# The biaxial strain in the (10-10) plane at which GaB4N5 (R3m) reaches a target minimum direct gap

We ask at which biaxial strain in the (10-10) plane the minimum direct gap of GaB4N5 (R3m) reaches 2.844 eV, within 0.030 eV. We answer this with PBEsol calculations in VASP. Calculations are available only at -1, 0, +1 and +2 %.

The first run, at -1 %, gives 2.968 eV. Starting from the end of the range gives a value that exceeds the target. All remaining settings lie on one side. The next choice is +1 %, giving 2.584 eV.

The last two runs define a straight line. This line meets the target at about -0.4 %. We use 0 %, the nearest available setting, and obtain 2.837 eV. The target, 2.844 eV, is thus met within the tolerance. In total the search took three runs.